**Which of the films with (110) faces has the target ionisation energy?**

This search covers 11 films with (110) faces. The goal is an ionisation energy of 5.43 eV within 0.07 eV, and we calculate candidates one at a time using PBE in VASP.

From earlier calculations, the band gap is already known for every candidate:

```
candidate     crystal structure                     film  band gap (eV)
GePb(110)           zinc blende                    4.5 Å            0.3
Mg3ZnO4(110)             P4/mmm                    4.3 Å            2.2
GaCuTe2(110)              I-42d                    6.5 Å            0.5
GaAs(110)           zinc blende                    8.1 Å            1.1
Ca4ZnO5(110)               I4/m                    5.3 Å            1.8
TlAs(110)                     –   9 Å, As at the surface            0.3
MgO(110)            zinc blende                    8.2 Å            2.7
Mg2SO(110)               P4/mmm                   19.4 Å            3.0
InSb(110)           zinc blende                   11.7 Å            0.5
InAs(110)                     –  11 Å, As at the surface            0.6
LiZnN(110)         half-Heusler                   10.4 Å            0.5
```

In earlier results for films with (110) faces, the ones whose band gap is larger mostly have an ionisation energy that is higher, so the band gap is a useful guide here.

The first candidate is GaAs(110), and its ionisation energy comes out as 4.96 eV. Below the target. Ca4ZnO5(110) has a larger band gap, 1.8 eV, and gives 3.19 eV. With Ca4ZnO5(110), the result went the wrong way despite the rule of thumb. The band gap is not the whole story, but we continue. To raise the result, a candidate with a larger band gap is selected: Mg2SO(110) (3.0 eV), giving 5.54 eV. Following a straight line through the two latest results, we aim for a band gap of about 2.9 eV. That points to MgO(110) (2.7 eV), which gives 5.43 eV. That meets the target: MgO(110) gives 5.43 eV, close enough to 5.43 eV. This took four runs.